### Work function among films that contain silicon

Problem: find one of 12 films that contain silicon with a work function of 4.274 eV, allowing 0.050 eV. Calculations use LDA in GPAW, one candidate at a time. For each candidate, the mean nearest-neighbour distance from earlier calculations is:

| candidate | crystal structure | film | mean nearest-neighbour distance (Å) |
|---|---|---|---|
| Na2AlSi2Sn(100) | – | 8 Å, Sn at the surface | 2.69 |
| NbSi2(0001) | – | 9 Å, Nb at the surface | 2.55 |
| HfTaSi4(100) | Pmma | 3.6 Å | 2.46 |
| TiSiGe(010) | C2/c | 8.3 Å | 2.52 |
| CoSi2(111) | fluorite | 9.2 Å | 2.28 |
| Pt2SiGe(100) | – | 7 Å, Ge at the surface | 2.39 |
| TiMoSi4(110) | F222 | 4.0 Å | 2.52 |
| HfSi(100) | Pnma | 13.6 Å | 2.53 |
| TiTaSi2(010) | Cmmm | 11.1 Å | 2.55 |
| NiPdSi2(010) | Pmn2_1 | 16.0 Å | 2.31 |
| HfTiSi3Ge(100) | C2 | 8.6 Å | 2.52 |
| CoNiSiGe(110) | P4mm | 8.9 Å | 2.30 |

Among films that contain silicon, a larger mean nearest-neighbour distance mostly goes with a smaller work function, according to earlier results. The search uses this rule.

For NiPdSi2(010), the first candidate, the calculation gives 4.968 eV. The value exceeds the target, so the choice moves to a larger mean nearest-neighbour distance. HfTaSi4(100) (2.46 Å) gives 4.624 eV. The result exceeds the target. We therefore choose TiSiGe(010), whose mean nearest-neighbour distance is larger (2.52 Å), and obtain 4.695 eV. TiSiGe(010) does not follow the expected trend, and its result lies further from the target. Factors other than the mean nearest-neighbour distance play a part. We continue. Since the result is too high, NbSi2(0001) is chosen next for its larger mean nearest-neighbour distance of 2.55 Å. Its calculated value is 4.244 eV. This is the required crystal. The search took four runs.